### Searching among point defects in crystals that contain oxygen for a chosen maximum gap near the Fermi level

Which of 9 point defects in crystals that contain oxygen reaches a maximum gap near the Fermi level of 3.132 eV, within 0.100 eV? We compute candidates one by one using PBEsol in CP2K. The changes in volume per atom of the candidates come from earlier calculations and are listed below.

\begin{tabular}{lrrr}
\hline
candidate & crystal structure & defect & change in volume (\%) \\
\hline
Cd2SnO4 & Imma & Bi-doped, cell of 28 atoms & 2.92 \\
BaGeB2O6 & R-3 & S-doped, cell of 40 atoms & 3.00 \\
SnSiO4 & P2\_1 & 12.5\% F & 10.57 \\
Ga2O3 & R-3c & 12.5\% Zr & 6.66 \\
HfO2 & P2\_1/c & F-doped, cell of 24 atoms & 1.37 \\
La2TaNbO8 & C2 & Y-doped, cell of 24 atoms & -2.86 \\
WO3 & P4/ncc & 12.5\% In & 6.54 \\
ZrSiGeSnO8 & Pm & 12.5\% N & 1.85 \\
TiO2 & C2 & 25\% Al & 1.72 \\
\hline
\end{tabular}

Within point defects in crystals that contain oxygen, earlier results show that a larger change in volume per atom mostly means a smaller maximum gap near the Fermi level. The search relies on this rule for these crystals only. First candidate: ZrSiGeSnO8 with 12.5% N. Its maximum gap near the Fermi level comes out at 0.768 eV. Since the value is too low, we try Y-doped La2TaNbO8, which has a smaller change in volume per atom (-2.86 %). Result: 3.618 eV. Too high. We pick F-doped HfO2 with a larger change in volume per atom of 1.37 % and obtain 4.085 eV. The value for F-doped HfO2 drifts away from the target. The change in volume per atom guides the search only in part, and we proceed. Since the value is too high, we try TiO2 with 25% Al, which has a larger change in volume per atom (1.72 %). Result: 3.143 eV. TiO2 with 25% Al yields 3.143 eV, close enough to 3.132 eV. Done after four runs.